### Density of crystals that contain tantalum: selection of a candidate

This section searches 16 crystals that contain tantalum for a density of 11.254 g/cm³, with a tolerance of 0.400 g/cm³. The density of each candidate is computed in turn with the unnamed code at the PBE level.

The following table gives the known mean atomic mass of every candidate.

| candidate | structure | mean atomic mass (u) |
|---|---|---|
| Ta3N | P4/mmm | 139.2 |
| TaF4 | Pbam | 51.4 |
| TaH5 | P-62m | 31.0 |
| TaC3 | Cu3Au type | 54.2 |
| TaPb | CsCl type | 194.1 |
| Ta3PbO | P4/mmm | 153.2 |
| TaO | P6/mmm | 98.5 |
| Ta2Bi2O | P-6m2 | 159.2 |
| TaSi2 | P4/mmm | 79.0 |
| TaW2Ge3 | P4/mmm | 127.8 |
| Ta2H3 | C2/m | 73.0 |
| Ta2Ru | P6_3/mmc | 154.3 |
| Ta3Si2 | R-3m | 119.8 |
| TaN | rock salt | 97.5 |
| TaC3 | ReO3 type | 54.2 |
| TaN | wurtzite | 97.5 |

Among crystals that contain tantalum, a higher mean atomic mass has mostly gone together with a higher density in earlier results, and the choice was made accordingly. The first candidate is TaSi2, with a density of 7.164 g/cm³. Because the result is too low, Ta3N is calculated next, as its mean atomic mass of 139.2 u is higher. It gives 14.886 g/cm³. A straight line through the last two results puts the target at a mean atomic mass of about 110.9 u. Of the crystals left, Ta3Si2 comes nearest, at 119.8 u, and gives 11.364 g/cm³. Since the result agrees with 11.254 g/cm³, this crystal is the one that was looked for.